The task is to find, among 11 crystals that contain zinc, a crystal whose formation energy is -0.21 eV/atom, within 0.02 eV/atom. Each candidate is calculated in turn with PBEsol as implemented in VASP.

Values of the mean nearest-neighbour distance are already available for all candidates from earlier calculations and are summarized in the following table.

```
candidate     structure  mean nearest-neighbour distance (Å)
MgZnCu2O4          P3m1                                1.939
Mg3Zn          P6_3/mmc                                2.946
Zn3Cd2HgTe6        P3m1                                2.699
ZrZnCu2Se4         Aem2                                2.396
Zn4Ni3Cu         I4/mmm                                2.513
Zn3Cd2Se4S          R3m                                2.441
Zn4CdSe3S2          R3m                                2.388
Zn3Pt             P-6m2                                2.646
MgZn2HgSe2S2       Ima2                                2.407
ZnHg3TeSe2S          Pm                                2.548
Zn3SeS2            P31m                                2.337
```

Earlier results for crystals that contain zinc show that those with a larger mean nearest-neighbour distance mostly have a higher formation energy. This tendency guides the choice among the candidates.

We start with ZrZnCu2Se4, which gives -0.53 eV/atom. Because this is too low, the search moves to Zn3Pt, a crystal with a larger mean nearest-neighbour distance of 2.646 Å. Its result is -0.20 eV/atom. This value agrees with the target of -0.21 eV/atom within the tolerance, so this crystal is the one looked for.